I have 9 films with (110) faces that contain carbon to choose from, and I want one with an ionisation energy of 3.64 eV within 0.05 eV. I compute the ionisation energy for one candidate at a time, with PBE in GPAW 26.7.0. The table below gives the band gap of each candidate, as known from earlier calculations.

<table>
<tr><th>candidate</th><th>crystal structure</th><th>film</th><th>band gap (eV)</th></tr>
<tr><td>TiC(110)</td><td>zinc blende</td><td>10.0 Å</td><td>0.27</td></tr>
<tr><td>SrCO3(110)</td><td>Pnma</td><td>8.4 Å</td><td>3.12</td></tr>
<tr><td>SrC2(110)</td><td>I4/mmm</td><td>5.8 Å</td><td>2.00</td></tr>
<tr><td>GeSiC2(110)</td><td>I-42d</td><td>7.9 Å, H-capped</td><td>2.28</td></tr>
<tr><td>SiSnC2(110)</td><td>I-42d</td><td>8.4 Å</td><td>0.33</td></tr>
<tr><td>HfC(110)</td><td>zinc blende</td><td>3.6 Å</td><td>0.60</td></tr>
<tr><td>Si2GeC(110)</td><td>Pmc2_1</td><td>15.1 Å</td><td>0.65</td></tr>
<tr><td>SnC(110)</td><td>zinc blende</td><td>5.4 Å, H-capped</td><td>2.35</td></tr>
<tr><td>NaC(110)</td><td>I4_1/acd</td><td>7.2 Å</td><td>3.37</td></tr>
</table>

For films with (110) faces that contain carbon, the ionisation energy is mostly higher where the band gap is larger, according to earlier results. This guided my choice.

The first candidate is HfC(110), with an ionisation energy of 3.75 eV.

The value is above the target. I therefore chose SiSnC2(110), with its smaller band gap of 0.33 eV, and got 5.03 eV.

Against the rule of thumb, SiSnC2(110) took the result further from the target. The band gap is clearly not the only factor, and the search goes on. Since the result is too high, I moved to TiC(110), whose band gap is smaller at 0.27 eV. The result is 3.62 eV.

This crystal meets the target of 3.64 eV, and I stopped the search here.